Which of 8 crystals that contain gallium has a band gap of 2.8 eV, within 0.1 eV? I calculated the band gap with PBE in ABINIT, one candidate at a time. The geometries were relaxed beforehand, using PBEsol.

Each candidate's mean atomic mass was available before the search:

| candidate | structure | mean atomic mass (u) |
|---|---|---|
| Sc3GaN4 | P-43m | 33 |
| Al5GaN6 | P3m1 | 24 |
| Sc7GaN8 | Pmm2 | 31 |
| Ga3SbAsP | Cm | 73 |
| MgGa2GeN4 | Pmm2 | 37 |
| GaHg2BC2 | P-6m2 | 84 |
| AlGaO3 | R3m | 29 |
| Y3GaN4 | Pm | 49 |

Earlier results for crystals that contain gallium show that those with a higher mean atomic mass mostly have a smaller band gap, and I used this to guide my choice.

The search opens with Sc7GaN8, whose band gap turns out to be 2.4 eV. Since the value is too low, I chose Al5GaN6, with a mean atomic mass of 24 u, which is lower. The result is 3.5 eV. Drawing a straight line through the last two results, I expect the target near a mean atomic mass of 28 u. The closest candidate left is AlGaO3, at 29 u, which gives 2.8 eV. This is the crystal I was looking for, and the search ends after three runs.